Using r2SCAN in VASP 6.6.1, I look for the biaxial strain in the (11-20) plane at which the density of AlPO4 (P3_121) equals 2.632 g/cm³, within 0.007 g/cm³. I can only run the calculations at -2.4, -1.6, -0.8 and 0 %, so the answer must be picked from these settings.

I start at 0 % and get 2.610 g/cm³. The current result is too low. I use the fact that stretching a crystal usually lowers its density to choose the side, and run -1.6 %. The result is 2.678 g/cm³. A straight line through the last two runs reaches the target at about -0.52 %. The nearest setting available is -0.8 %, and it gives 2.644 g/cm³. I have to stop without a setting that fits. -0.8 % and 0 % sit next to each other and bracket 2.632 g/cm³, but each result is outside the tolerance. Of the two, -0.8 % comes closest at 2.644 g/cm³. On a straight line between them, the target would be met at about -0.52 %.